Objective: find the share of Bi replaced by Sb at which the lattice parameter c of YBi2BrO4 (P4/mmm) reaches 9.1006 Å, within 0.0100 Å. Method: PBEsol calculations in the unnamed plane-wave code. Only the settings 0, 25, 50, 75 and 100 % can be run.

A first calculation at 25 % returns 9.0558 Å.

The result is below the target. A second run at 50 % is needed to see which way to go, and it gives 8.9785 Å.

The last two runs, joined by a straight line, give an estimate of about 11 %. The next run is at 0 %, the nearest setting available, and gives 9.0974 Å.

The result meets the target of 9.1006 Å within tolerance. The search ends after three runs.